The question here is which strain along [11-20] under uniaxial stress gives Si3N4 (P6_3/m) a volume per atom of 10.414 Å³, within 0.006 Å³. It is answered by a series of MS1 calculations in VASP 6.6.1. Calculations are available only at the settings -2.25, -1.5, -0.75 and 0 %.

Starting at −1.5 %, the calculation produces 10.376 Å³. The value so far is too low. Since stretching a crystal usually gives it more volume, the next run used −0.75 %, which gave 10.413 Å³. That result is within the tolerance, and the search is complete after two runs.